For Sn4TeSe4S3 (P3m1), the aim was to find the strain along [0001] under uniaxial stress at which the uniaxial stress came to 0.634 GPa, to within 0.080 GPa. This was done by calculations with rev-vdW-DF2, using VASP. Calculations could be performed at -3, -1.5, +1.5 and +3 %, and at these settings alone.

The value obtained in the first run, at -1.5 %, was -0.431 GPa. So far the result had been too low. It is known that more stretching needs more tensile stress. The search therefore moved to +3 %, and this gave 0.655 GPa. It fell within the tolerance, so the search stopped at this point. An interpolation between the runs placed a value of exactly 0.634 GPa at about +2.91 %.